Crystals that contain carbon screened for density

The task is to identify which of 13 crystals that contain carbon has a density within 0.30 g/cm³ of 4.45 g/cm³, calculating the density with PBE in VASP for one candidate at a time.

The mean atomic mass of each candidate is known in advance:

```
candidate,structure,mean atomic mass (u)
TaNb3Si2C6,P3m1,49.0
ZrTa2C3,C2/m,81.5
Ti5Nb2C3N4,R3m,36.9
Si2Ge5C,P-42m,53.9
TiCrCN,R3m,31.5
Zr2NbMo2C5,I4/mmm,52.7
CdCuC2O6,R-3,29.6
Nb2WCN2,Amm2,68.3
Ti3Al2Mo3C4,P3m1,44.5
Ti2Ta3C5,C2/m,69.9
HfWC2,Pmm2,96.6
V3C2F,P-4m2,32.6
Zr3C,P6_322,71.4
```

Earlier results for crystals that contain carbon show that those with a higher mean atomic mass mostly have a higher density. This guides the choice of candidates.

For V3C2F, the first candidate, the density comes out at 5.22 g/cm³. That is too high, so a crystal with a lower mean atomic mass comes next: CdCuC2O6, with a mean atomic mass of 29.6 u. It gives 4.54 g/cm³. This crystal fits the requirement within the tolerance, which completes the search after two runs.